Candidates for a target volume per atom among crystals of space group Pn-3m

Candidates: 13 crystals of space group Pn-3m. The volume per atom of each is calculated in turn with PET-OMat-S in UPET until one reaches 26.8 Å³ within 0.9 Å³. The mean atomic mass of each candidate is already known and is listed below.

| candidate | mean atomic mass (u) |
|---|---|
| Co2SiGe3 | 60.6 |
| Hg2O | 139.1 |
| Ag2S | 82.6 |
| Sn3As2 | 101.2 |
| Cu2O3 | 35.0 |
| Cu3Sb2 | 86.8 |
| Hg2S | 144.4 |
| Sn3Sb2 | 119.9 |
| Cd3As2 | 97.4 |
| Mg3ZnSi2 | 32.4 |
| Mg3Sb2 | 63.3 |
| CuAg2Au3Sn2 | 138.5 |
| Zn3As2 | 69.2 |

For crystals of space group Pn-3m, earlier results show that those with a higher mean atomic mass mostly have a larger volume per atom. The next candidate is chosen on this basis.

Starting with Cu2O3, the calculated volume per atom is 10.3 Å³. Since the value falls short of the target, Sn3Sb2 is chosen next for its higher mean atomic mass of 119.9 u. Result: 36.3 Å³. A straight line through the last two results places the target at a mean atomic mass of about 88.9 u. Of the remaining candidates, Cu3Sb2 is nearest, at 86.8 u, and gives 21.1 Å³. By a linear estimate from the last two results, the target lies at a mean atomic mass near 99.2 u. Cd3As2, at 97.4 u, is the closest remaining candidate and gives 27.2 Å³. This is the crystal sought, and the search ends.